## Finding a crystal with a given minimum direct gap among crystals that contain silicon

Among 13 crystals that contain silicon, we looked for one with a minimum direct gap of 0.962 eV, allowing 0.200 eV, and evaluated the candidates one by one with mBJ in VASP. Before the calculations, the structures were relaxed with a different method, r2SCAN. We already had the mean atomic mass of each candidate, listed here.

```
candidate  structure  mean atomic mass (u)
Si3Sn2          C2/m                  64.3
ZrSi2O6         C222                  27.0
Mg2SiSnO6         Cm                  29.1
Si7SnC8           Cm                  25.7
SiSn        wurtzite                  73.4
FeSi           P2_13                  42.0
Si4SnC5          R3m                  29.1
Si7Ge4Sn          Cm                  50.5
SiGe2Sn           Cm                  73.0
Zn2SiO4        I-42d                  31.8
RuSi           P2_13                  64.6
Zn2SiGeP4         Pc                  44.4
SiGeO4        P6_3mc                  27.5
```

Among crystals that contain silicon, a higher mean atomic mass has mostly gone with a smaller minimum direct gap in earlier results, and this guides which candidate to try.

We started with SiGe2Sn, which gives 0.578 eV.

As this falls short of the target, we moved to RuSi, a crystal with a lower mean atomic mass (64.6 u), which gives 0.372 eV.

The result for RuSi moved away from the target, against the rule of thumb, so the mean atomic mass is clearly not all that counts. We continued the search nonetheless. Since the result is too low, we chose Si3Sn2, whose mean atomic mass is lower at 64.3 u, and obtained 0.869 eV.

The target, 0.962 eV, is thus matched within the tolerance, and the search ends with this crystal after three runs.